### SiC (zinc blende): steering its transverse strain with the strain along [110] under uniaxial stress

For SiC (zinc blende), the goal is a transverse strain of -0.364 %, with a tolerance of 0.040 %. The setting to vary is the strain along [110] under uniaxial stress, and each run is a PET-MAD-S 1.6 calculation in UPET 0.3.1. The available runs cover -2.4, -1.2, +1.2 and +2.4 % and nothing in between.

Starting from +1.2 %, the calculation gives -0.202 %. It is known that a crystal that is stretched in one direction usually shrinks across it. With the current value too high, the search moves to +2.4 % and obtains -0.388 %. This result falls inside the tolerance, and the search stops here.